The question addressed here is which pressure yields a mean nearest-neighbour distance of 2.351 Å for SiGe (P3m1), within 0.002 Å. It is answered by Tersoff calculations in LAMMPS 22 Jul 2025. The set of settings for which runs are possible is limited to 0, 1, 2, 3 and 4 GPa.

At 1 GPa, a value of 2.373 Å is obtained. It is known that pressure usually brings the atoms closer together. With the value so far too high, 3 GPa was therefore calculated next, giving 2.357 Å.

The last two runs define a straight line that meets the target near 3.8 GPa. The closest setting that can be used is 4 GPa, which gives 2.350 Å. The target of 2.351 Å is met at 4 GPa, where 2.350 Å is obtained.